PBEsol calculations in GPAW 26.7.0 are used to find at which strain along [100] under uniaxial stress the transverse strain of Cd2Ge2AsP3 (C2) equals -0.56 %, within 0.06 %. Calculations can be carried out only at the following settings: -2, -1, +1 and +2 %.

At -1 %, the first run gives 0.31 %. Because a crystal that is stretched in one direction usually shrinks across it, a value that is too high indicates which side to search next. The choice is +1 %, giving -0.30 %.

Drawing a straight line through the last two results points to about +1.9 %. At +2 %, the nearest setting available, the result is -0.60 %. This is within the tolerance of the target, and the search ends.